Searching crystals that contain tin for a chosen density

We have 13 crystals that contain tin. We want one whose density is 8.47 g/cm³, give or take 0.30 g/cm³. Candidates are calculated one by one with MACE-MPA-0 in MACE 0.3.16.

The mean atomic mass is already known for every candidate. It is listed below.

| candidate | structure | mean atomic mass (u) |
|---|---|---|
| LaGdRu6Sn4 | P6/mmm | 114.8 |
| Sr2ZrSnO6 | P4/mbm | 48.1 |
| HfNbSn2O6 | P4/mmm | 60.5 |
| GeSn9 | R3m | 114.1 |
| AuSn2BiO6 | Pmm2 | 73.9 |
| In3Pt3Sn2 | Pmm2 | 145.9 |
| ZrSnO4 | Pc | 45.7 |
| SiGe2Sn | Pmm2 | 73.0 |
| CuAu5Sn6 | P-3m1 | 146.7 |
| HfGe2SnO8 | P2/m | 47.5 |
| HfSnS4 | I-4 | 70.9 |
| Na8Ti3SnO12 | C2 | 26.6 |
| NbSnPb2O6 | P4/mmm | 72.2 |

Earlier work on crystals that contain tin helps here. In those crystals, the density mostly rises as the mean atomic mass rises. So we pick candidates accordingly.

First up is HfNbSn2O6, with a result of 7.16 g/cm³. The result is below the target. We move to SiGe2Sn, with a higher mean atomic mass of 73.0 u. Its result is 4.82 g/cm³. The result for SiGe2Sn moved away from the target, against the rule of thumb. So the mean atomic mass is not all that counts. We carry on. A higher mean atomic mass should bring the value up. So we try CuAu5Sn6, at 146.7 u. The result is 10.54 g/cm³. The last two results, joined by a straight line, point to a mean atomic mass of roughly 120.0 u. Next: LaGdRu6Sn4 (114.8 u), result 9.55 g/cm³. Drawing a straight line through the last two results suggests a mean atomic mass of about 80.0 u. Next is AuSn2BiO6, which comes nearest with 73.9 u. It returns 8.43 g/cm³. That is the crystal we wanted. It took five runs.